Which of these 8 crystals that contain hafnium reaches a refractive index at 589 nm with excitons of 2.048, within 0.010? We find out by running HSE06+BSE in VASP on one candidate after another. For the structures, we relied on a prior relaxation with HSE06. Each candidate's mean atomic mass is known in advance, and the table lists it.

| candidate | structure | mean atomic mass (u) |
|---|---|---|
| SrHfO3 | R-3c | 62.82 |
| HfZn2SiO6 | R3 | 43.33 |
| HfTiO4 | I4_1md | 48.39 |
| Sr2ZrHfO6 | I4/m | 54.09 |
| Hf2CN4 | P-3m1 | 60.72 |
| BaHf2PbO6 | Imm2 | 79.75 |
| HfTiZn2O6 | R3 | 45.31 |
| ZrHfSiGeO8 | I-4m2 | 41.54 |

For crystals that contain hafnium, earlier results suggest a simple rule: a higher mean atomic mass mostly means a higher refractive index at 589 nm with excitons. We follow it here. The first candidate, BaHf2PbO6, comes out at 2.388. That is too high, so next we take a crystal with a lower mean atomic mass: Sr2ZrHfO6, whose mean atomic mass is 54.09 u. It gives 2.157. The last two results, joined by a straight line, suggest a mean atomic mass of about 41.98 u. Nearest among the rest is ZrHfSiGeO8 with 41.54 u, and it comes out at 2.048. This crystal meets the target, and we stop after three runs.